## Which of the crystals of space group Pm-3m reaches a wanted density

The question is which of 11 crystals of space group Pm-3m reaches a density of 6.9 g/cm³, within 0.7 g/cm³. I compute the candidates one by one with LDA in VASP 6.6.1.

For all candidates, the mean atomic mass is known in advance:

```
candidate  mean atomic mass (u)
Ag                          108
Li3SCl                       18
Mo                           96
Os                          190
Li3TeCl                      37
MgNi3C                       42
Li3SeCl                      27
Li3HSe                       20
Re                          186
AlFe3B                       41
Tc                           97
```

In earlier results for crystals of space group Pm-3m, the density mostly rises with the mean atomic mass, so a higher mean atomic mass points to a higher density. I picked candidates on that basis.

My first calculation is for Os and gives 19.8 g/cm³. Too high, so next comes MgNi3C with a lower mean atomic mass of 42 u, giving 6.8 g/cm³. It matches the target of 6.9 g/cm³, so the search ends with this crystal.